## Choice of the share of Al replaced by B for a wanted mean nearest-neighbour distance in AlN (wurtzite)

The share of Al replaced by B is sought at which the mean nearest-neighbour distance of AlN (wurtzite) reaches 1.56 Å, within 0.01 Å. This is answered by calculations with PBEsol in VASP. Available settings: 0, 16.7, 66.7, 83.3 and 100 %. No other settings can be run.

The starting point is 0 %. There, 1.89 Å is found. Too high a value was returned by the first run. That run had been made at an extreme setting. For this reason the remaining candidates all lie on one side, and 66.7 % is taken next. The result is 1.63 Å. By a linear estimate, about 85 % is needed. This is rounded to 83.3 %. There, 1.59 Å is obtained. The last two runs are joined by a straight line. It meets the target at about 96 %. At 100 %, the nearest setting, 1.56 Å is found. The result is close enough to 1.56 Å, and the search is complete.